The question was which of 12 crystals of space group C2 has an effective electron mass of 0.43 mₑ, within 0.04 mₑ. The effective electron mass had to be calculated with PBEsol in VASP 6.6.1 for one candidate at a time.

For each candidate, the band gap has been calculated previously and is given in the following table.

| candidate | band gap (eV) |
|---|---|
| Ti3GeO8 | 3.509 |
| Cs3RbO4 | 1.720 |
| SnC3O8 | 2.878 |
| HfSi3Ge2N8 | 1.950 |
| Al2GaIn4As7 | 0.323 |
| Cu5Ag3O4 | 0.329 |
| Ga4N3F3 | 1.286 |
| TaNbAl2S8 | 1.472 |
| Mg2CdHg3Te6 | 0.349 |
| MgGe3O7 | 2.797 |
| Na8Ti3SnO12 | 2.958 |
| K2Hg3Si2S8 | 1.567 |

In earlier results for crystals of space group C2, the band gaps and effective electron masses mostly rise together, a larger band gap going with a larger effective electron mass. I used this when choosing among the candidates.

1. The search began with SnC3O8, which gave 0.69 mₑ.
2. That is too high, so I took a crystal with a smaller band gap next: HfSi3Ge2N8, with a band gap of 1.950 eV. It gave 0.44 mₑ.

That result identifies the crystal I was looking for, and no further candidates were examined.